For PdTe2 (Pa-3), the share of Te replaced by Br is sought at which the lattice parameter a comes to 6.6883 Å, within 0.0005 Å. Each run is a calculation with PET-OMat-S in UPET. The set of settings at which calculations were possible is limited to 0, 3.12, 6.25 and 12.5 %.

At 12.5 %, the initial run yields 6.6785 Å. A value that is too low at an extreme setting leaves only one direction open. Accordingly, 3.12 % was examined next, and it gave 6.6872 Å.

Although the previous step brought the value closer to the target, it did not go far enough. The next run is made further on, at 0 %, and yields 6.6886 Å. This lies within the tolerance around the target of 6.6883 Å, and the search ends after three runs.

The complete sequence of runs is given in the table that follows, beginning with the earliest.

| share replaced (%) | a (Å) |
|---|---|
| 12.5 | 6.6785 |
| 3.12 | 6.6872 |
| 0 | 6.6886 |